# Setting the minimum direct gap of Al2PN (P3m1) by thickness of a film with (11-20) faces

This search determines the thickness of a film with (11-20) faces that brings the minimum direct gap of Al2PN (P3m1) to 2.486 eV (tolerance 0.030 eV). Each run is an HSE06 calculation in Quantum ESPRESSO. The structures had been relaxed with PBE before these calculations. Runs are available only at 3.5, 5.2, 7 and 8.7 Å.

We begin at 7 Å and obtain 2.395 eV. The value falls short of the target. With a single point the direction is unknown, so the next run is at 8.7 Å, giving 1.964 eV. The step went the wrong way. At 3.5 Å, on the other side, the result is 3.668 eV. The results at 3.5 Å and 7 Å lie on either side of the target. The run at 5.2 Å in between gives 2.470 eV. This meets the target of 2.486 eV within the allowed deviation. No further runs are needed.